Task: find the share of Al replaced by Sc at which the bulk modulus of AlN (zinc blende) reaches 158.3 GPa, within 3.0 GPa. Calculations use PBEsol in VASP. The search is confined to 0, 25, 50, 75 and 100 %, since runs are possible at these settings only.

At 50 %, the first calculation yields 169.5 GPa.

Above target. A run at 75 % is added to determine the direction and returns 158.2 GPa.

This agrees with the target within tolerance, which ends the search.